I look among 13 crystals of space group Imm2 for one with a bulk modulus of 207.3 GPa, to within 10.0 GPa. Each candidate is calculated in turn with PBEsol in the unnamed code. The formation energy of every candidate is known from earlier calculations. I list them here.

| candidate | formation energy (eV/atom) |
|---|---|
| Zn4BeTe2Se3 | -0.54 |
| Mg2Zn2CdS5 | -1.02 |
| In5As4P | -0.20 |
| Al3SbAsP | -0.33 |
| SrHf2PbO6 | -3.00 |
| In5AsP3N | -0.08 |
| TiZn2Ni2SiO8 | -1.83 |
| Al2In3P5 | -0.35 |
| VWN2 | -0.93 |
| Ga5As2P3 | -0.37 |
| AlIn2Sb3 | -0.09 |
| TaNbP2 | -1.07 |
| HfTaWC3 | -0.54 |

Earlier results for crystals of space group Imm2 show that those with a higher formation energy mostly have a lower bulk modulus. I use this to choose the next candidate. I start with Al2In3P5: 74.6 GPa. Too low. I switch to a lower formation energy, choosing Mg2Zn2CdS5 at -1.02 eV/atom: 66.0 GPa. The result for Mg2Zn2CdS5 moved away from the target, against the rule of thumb, so formation energy is not all that counts. I carry on. Since the value is too low, I pick TiZn2Ni2SiO8, whose formation energy is lower at -1.83 eV/atom. Result: 197.4 GPa. This is the crystal I was looking for, and the search ends after three runs.